# Locating the thickness of a film with (100) faces at which GeO2 (rutile) reached the desired band gap

For GeO2 (rutile), the aim was to find the thickness of a film with (100) faces at which the band gap came to 3.740 eV, to within 0.010 eV. This was done by calculations with HSE06, using VASP. The atomic positions and cells had been relaxed with PBE before the present calculations were made. No settings other than 4.5, 6.7, 8.9 and 11.2 Å could be used for the runs.

The search began at 11.2 Å, where the value came out at 3.546 eV.
The opening run sat at the limit of the available settings and fell short of the target. With every remaining setting lying on one side, 6.7 Å followed and gave 3.734 eV.
This lay within the tolerance of the target, and the search ended there after two runs.